**The density as a search criterion across crystals of space group P-43m that contain carbon**

The goal is a density of 3.84 g/cm³, within 0.30 g/cm³. We test 11 crystals of space group P-43m that contain carbon one by one, using PBE in GPAW.

For each candidate, the known mean atomic mass is given below.

| candidate | mean atomic mass (u) |
|---|---|
| Ge7C | 65 |
| HfW3C4 | 97 |
| Si7C | 26 |
| HfSn3C4 | 73 |
| Si4Ge3C | 43 |
| Ta4GeC3 | 104 |
| Hf3SnC4 | 88 |
| Ta3SiC4 | 77 |
| Ti4GeC3 | 38 |
| Zr3HfC4 | 63 |
| Sn7C | 105 |

Among crystals of space group P-43m that contain carbon, those with a higher mean atomic mass mostly have a higher density, according to earlier results. The search uses this trend. The first candidate is Si7C. Its density comes out at 2.46 g/cm³. Since the value is too low, we try Si4Ge3C. Its mean atomic mass of 43 u is higher. The result is 3.82 g/cm³. It meets the target within the tolerance. The search ends after two runs.